I looked for the pressure at which GaInO3 (I4/mcm) has a volume per atom of 10.469 Å³, within 0.040 Å³. The runs used PBE in Quantum ESPRESSO. The calculations can only be done at 0, 3, 6, 9 and 12 GPa, so those are the values to pick from.

The starting point was 0 GPa, which gave 11.274 Å³. We are too high at this point. It is known that pressure lowers the volume per atom. That points to 6 GPa, which gives 10.832 Å³. A straight line through the two latest results hits the target near 10.9 GPa. The nearest setting is 12 GPa, and there the result was 10.482 Å³. This lies within the tolerance of the target. The search took three runs.

For reference, this is the full list of runs in the order they were done.

| pressure (GPa) | volume per atom (Å³) |
|---|---|
| 0 | 11.274 |
| 6 | 10.832 |
| 12 | 10.482 |